Tuning the density of Ru (hcp) through the biaxial strain in the (0001) plane

The question was which biaxial strain in the (0001) plane brings the density of Ru (hcp) to 12.85 g/cm³, give or take 0.03 g/cm³. I answered it with HSE06 runs in VASP 6.6.1. Keep in mind that the settings are limited to -1.6, -0.8, 0, +0.8 and +1.6 %.

First I tried 0 %. The result was 12.70 g/cm³. So far the value is too low. Since stretching a crystal usually lowers its density, the next setting should be -0.8 %. It gives 12.86 g/cm³. This lies within the tolerance of the target. The search took two runs.